Task: among 15 films with (111) faces, find one with a surface energy of 2.54 J/m², within 0.08 J/m². Each candidate is calculated in turn with PBEsol in VASP 6.6.1.

The table below gives the mean nearest-neighbour distance for each candidate. The values come from earlier calculations.

| candidate | crystal structure | film | mean nearest-neighbour distance (Å) |
|---|---|---|---|
| ScIn3(111) | Cu3Au type | 7.7 Å | 3.089 |
| Ni2Si(111) | antifluorite | 12.1 Å | 2.247 |
| TaRu3(111) | Cu3Au type | 6.7 Å | 2.652 |
| Cs2ZrI6(111) | Fm-3m | 20.0 Å | 3.103 |
| FePt3(111) | Cu3Au type | 8.9 Å | 2.652 |
| LuPd3(111) | Cu3Au type | 4.6 Å | 2.760 |
| TiPt3(111) | Cu3Au type | 4.5 Å | 2.572 |
| Co(111) | fcc | 16.1 Å | 2.414 |
| TiNi3(111) | Cu3Au type | 8.2 Å | 2.448 |
| LuGa3(111) | Cu3Au type | 9.6 Å | 2.867 |
| LaTl3(111) | Cu3Au type | 5.5 Å | 3.117 |
| Fe(111) | bcc | 10.5 Å | 2.351 |
| CeO2(111) | fluorite | 9.3 Å | 2.313 |
| FeCo3(111) | Cu3Au type | 8.0 Å | 2.421 |
| HgPt3(111) | Cu3Au type | 11.6 Å | 2.791 |

The rule for films with (111) faces is simple. A larger mean nearest-neighbour distance mostly comes with a lower surface energy. So mean nearest-neighbour distance guides the search.

FePt3(111) is calculated first. Its surface energy is 1.89 J/m². This is too low, so we need a smaller mean nearest-neighbour distance. TiNi3(111) has 2.448 Å. Its result is 2.43 J/m². From the last two results, a straight line points to a mean nearest-neighbour distance near 2.406 Å. Co(111) is nearest among the rest, at 2.414 Å. It gives 2.48 J/m². This crystal fits. The search stops here.